Adjusting the biaxial strain in the (001) plane to reach a target in-plane stress in Hf3NbO8 (P-4m2)

The question was at which biaxial strain in the (001) plane the in-plane stress of Hf3NbO8 (P-4m2) comes to 10.292 GPa, within 1.000 GPa. I answered it by calculations with PBE in the unnamed plane-wave code. As it stands, we can compute results at -2, -1, +1 and +2 % and at no other settings.

The first run, at -1 %, gave -5.727 GPa. With the result too low, I relied on the fact that more stretching needs more tensile stress. That points towards +1 %, which gave 5.417 GPa. The last two runs, joined by a straight line, suggest about +1.9 %. At +2 %, the nearest setting available, the result was 10.517 GPa. With this result the target is met within the tolerance, after three runs.

I have collected all of these runs in the following table, in chronological order.

| strain (%) | in-plane stress (GPa) |
|---|---|
| -1 | -5.727 |
| 1 | 5.417 |
| 2 | 10.517 |